### Finding a target mean nearest-neighbour distance among crystals that contain lithium

Sought here is a crystal among 11 crystals that contain lithium with a mean nearest-neighbour distance of 1.96 Å, within 0.04 Å. Values come from PBEsol in VASP, one candidate at a time.

Listed below: the known mean atomic mass of all candidates.

| candidate | structure | mean atomic mass (u) |
|---|---|---|
| Li2VBiS6 | R-3 | 46.62 |
| LiNiBC | P4/nmm | 22.11 |
| CsLiF2 | P4/mmm | 44.46 |
| LiCo2CuO8 | Immm | 26.36 |
| SrLi4Se2Cl2 | P4/mmm | 38.25 |
| LiMg2Pt | Heusler | 62.66 |
| Li2InSbSe4 | I-4m2 | 70.79 |
| LiInSe2 | R-3m | 69.93 |
| BaLi | CsCl type | 72.14 |
| Sr2LiReO6 | I4/m | 46.44 |
| LiTaO3 | P6_322 | 47.18 |

For crystals that contain lithium, a higher mean atomic mass has mostly gone with a larger mean nearest-neighbour distance in earlier results. The choice is guided by that.

1. First up: LiInSe2, with a mean nearest-neighbour distance of 2.76 Å.
2. That is too high, so a crystal with a lower mean atomic mass is next: CsLiF2, whose mean atomic mass is 44.46 u. It gives 2.73 Å.
3. Above target, so the search moves to a lower mean atomic mass: LiNiBC at 22.11 u gives 1.76 Å.
4. Linear estimate: a mean atomic mass near 26.72 u. The closest remaining candidate is LiCo2CuO8 at 26.36 u, which yields 1.82 Å.
5. From the last two results, a straight line points to a mean atomic mass near 36.28 u. Running SrLi4Se2Cl2, at 38.25 u, gives 2.57 Å.

Between 26.36 u and 38.25 u is where the mean atomic mass of the wanted crystal should lie, judging by the results so far and the rule used for the search. No untried candidate lies in that range, so the search ends without a result. The closest value, 1.82 Å, belongs to LiCo2CuO8.